### What biaxial strain in the (0001) plane gives La2SnPbO6 (R-3) the wanted mean nearest-neighbour distance

Aim of these runs: find the biaxial strain in the (0001) plane at which the mean nearest-neighbour distance of La2SnPbO6 (R-3) comes to 2.202 Å within 0.002 Å. Method: PBEsol, program: Quantum ESPRESSO. My calculations are restricted to -1, 0, +1 and +2 %, so the answer has to come from those runs.

I start at 0 %, which gives 2.180 Å. The last result is too low, and stretching a crystal usually moves its atoms apart. I therefore chose +1 % as the next setting. Result: 2.191 Å. The linear estimate from the last two runs is about +2.0 %. Nearest setting available: +2 %. Result: 2.202 Å. This is close enough to 2.202 Å, and the search ends.